## Finding the biaxial strain in the (001) plane that gives NbVCN (P4/mmm) a chosen in-plane stress

The aim here is to find the biaxial strain in the (001) plane that gives NbVCN (P4/mmm) an in-plane stress of −24.569 GPa within 2.000 GPa. All calculations were done with PBEsol in VASP. Only -2.4, -1.2, +1.2 and +2.4 % can be used as settings.

At −1.2 %, the first calculation yields −10.661 GPa. At this point the result was too high. It is known that more stretching needs more tensile stress, so the next run used −2.4 % and gave −23.194 GPa. That is close enough to the target of −24.569 GPa, and no further runs were needed.